At which biaxial strain in the (001) plane does the minimum direct gap of B2AsN (P-4m2) reach 2.17 eV, within 0.01 eV? This is answered here by calculations with GFN1-xTB in tblite. Calculations are available only at the following settings: 0, +0.5, +1 and +1.5 %.

The first run, at +1 %, gives 2.21 eV. The value is above the target. One run alone does not show the direction, so we try 0 % next and obtain 2.30 eV. The last two results, joined by a straight line, reach the target at about +1.44 %. Taking the nearest available setting, +1.5 %, gives 2.17 eV. Since this lies within the tolerance, the search is finished.